The target is a volume per atom of 8.31 Å³, within 0.50 Å³. There are 16 crystals that contain silicon to choose from. Each is calculated in turn with PET-OMat-S+D3(BJ) in UPET.

The following table lists the candidates with their mean atomic mass, known beforehand.

```
candidate     structure  mean atomic mass (u)
Hf3Si3N8            P-6                  52.3
SiGeO4             Fmmm                  27.5
MgSiN2              R3m                  20.1
HfSi2C3          Cmc2_1                  45.1
MgInSiN3             Cc                  34.9
MgSiO3             Pnma                  20.1
SiBr4             P-43m                  69.5
CrSi2            P6_422                  36.1
MoSi2            P6_222                  50.7
Si2Ge3SnN8           Pm                  36.1
W2MoSi6            C222                  70.2
SiO2           fluorite                  20.0
SiGeO4               C2                  27.5
ZrSiGeN4             Cm                  35.4
Mg2Zn2SiGeO8         Cm                  29.1
Si2SeS3           P-3m1                  38.6
```

Earlier results for crystals that contain silicon show a trend. Those with a higher mean atomic mass mostly have a larger volume per atom. We use this to guide the choice. The first candidate is Si2Ge3SnN8. Its volume per atom comes out at 12.38 Å³. The value exceeds the target. SiGeO4 (Fmmm), whose mean atomic mass is lower at 27.5 u, is calculated next. It gives 19.58 Å³. The result for SiGeO4 (Fmmm) moved away from the target, against the rule of thumb. So the mean atomic mass is not all that counts. The search goes on. Since the value is too high, we move to a lower mean atomic mass. The candidate is SiO2 (20.0 u), which gives 7.89 Å³. This crystal is the one we looked for. The search ends here.